### A target shear modulus among crystals that contain zinc

Target: a shear modulus of 35.33 GPa, with a tolerance of 0.90 GPa, from a pool of 8 crystals that contain zinc. We calculate candidates one by one with HSEsol in the unnamed code. Earlier calculations provide the mean nearest-neighbour distance for every candidate, listed in the following table.

```
candidate          mean nearest-neighbour distance (Å)
MgZnGe2As4 (I-4)                                  2.44
HfZn3AlGa2 (C2/m)                                 2.74
Y3ZnN (Pm-3m)                                     2.56
HfZn3Al3 (R-3m)                                   2.78
ZnGaCuS3 (Cm)                                     2.27
ZnGa2CdCu2S6 (P1)                                 2.28
HfZn3Al2Ga (C2/m)                                 2.75
HfZn3Ga3 (R-3m)                                   2.74
```

Earlier results for crystals that contain zinc show that those with a larger mean nearest-neighbour distance mostly have a higher shear modulus. We use this to choose the next candidate.

1. Starting with HfZn3AlGa2, we get 56.84 GPa.
2. Above the target, so a smaller mean nearest-neighbour distance is next: MgZnGe2As4 with 2.44 Å. Result: 35.72 GPa.

That is close enough to 35.33 GPa. This crystal is the answer, and the search took two runs.